**A worked example: pressure and the mean nearest-neighbour distance of ZrAs (P6_3/mmc)**

Here we search for one setting. What pressure brings the mean nearest-neighbour distance of ZrAs (P6_3/mmc) to 2.5939 Å? We accept any result within 0.0040 Å. The runs use the unnamed code with PBEsol. Keep in mind that we cannot pick any setting we like. Runs exist for 0, 4, 8 and 16 GPa and nothing else.

Run one, at 0 GPa, gives 2.6776 Å. So far the value is too high. Since pressure usually brings the atoms closer together, the search moves to 8 GPa. That run gives 2.6298 Å. A linear estimate gives about 14.0 GPa. We pick 16 GPa, the closest available setting. The run gives 2.5912 Å. This is close enough to the target of 2.5939 Å. We stop here.